Search log for Zn3Cd2Se2S3 (R3m): which strain along [0001] under uniaxial stress gives a density of 4.88 g/cm³, with a tolerance of 0.01 g/cm³? Each point is a PBEsol calculation in VASP. Only -3, -1.5, 0, +1.5 and +3 % are available as settings for the runs.

A first run is made at 0 % and gives 4.94 g/cm³. Because stretching a crystal usually lowers its density, a value that is too high means stepping toward +3 %. Result: 4.88 g/cm³. This meets the tolerance. Search finished.